The effective hole mass of PtSnP2Se6 (C2) depends on the strain along [001] under uniaxial stress. We look for the strain along [001] under uniaxial stress that gives 1.849 mₑ, within 0.020 mₑ. For this we run rev-vdW-DF2 calculations in VASP. The calculations can be done only at -1, -0.5, 0, +0.5 and +1 %.

We begin with 0 %. This gives 1.970 mₑ. This value is too high. One run does not show which way to go. So we make a second run at -1 %. It gives 1.766 mₑ. Draw a straight line through the last two results. It meets the target near -0.59 %. The closest setting we can use is -0.5 %, which gives 1.849 mₑ. The value lies within the tolerance. We stop after three runs.